**Strain along [001] under uniaxial stress as a means of setting the mean nearest-neighbour distance of Zr2HfTiO8 (P-42m)**

Calculations with optB88-vdW in VASP 6.6.1 are used to locate the strain along [001] under uniaxial stress at which the mean nearest-neighbour distance of Zr2HfTiO8 (P-42m) reaches 1.989 Å to within 0.001 Å. Runs are limited to -3, -2, -1 and 0 %, and no intermediate settings are available.

We begin at 0 %, which gives 2.002 Å. Physically, stretching a crystal usually moves its atoms apart. As the value so far is too high, the next run was made with -1 %, which yields 1.995 Å.

A straight line through the last two runs reaches the target at about -1.9 %. The nearest available setting is -2 %, which gives 1.989 Å. The deviation from the target is now within the tolerance. In all, three runs were made.

For reference, every run discussed so far is summarised below, in the order in which it was made.

| strain (%) | mean nearest-neighbour distance (Å) |
|---|---|
| 0 | 2.002 |
| -1 | 1.995 |
| -2 | 1.989 |